The aim is to find the pressure at which the volume per atom of Al2CoNi (P4/mmm) comes to 11.53 Å³, within 0.04 Å³. Calculations with MACE-MPA-0 in MACE 0.3.16 are used for this. Calculations are possible at 0, 4, 8, 12 and 16 GPa and at no other settings.

The search begins at 0 GPa, with a result of 11.80 Å³. The value obtained is too high. Physically, pressure lowers the volume per atom. The search accordingly proceeds to 4 GPa, with a result of 11.55 Å³. The target is 11.53 Å³, and this result falls within the tolerance. The search ends after two runs.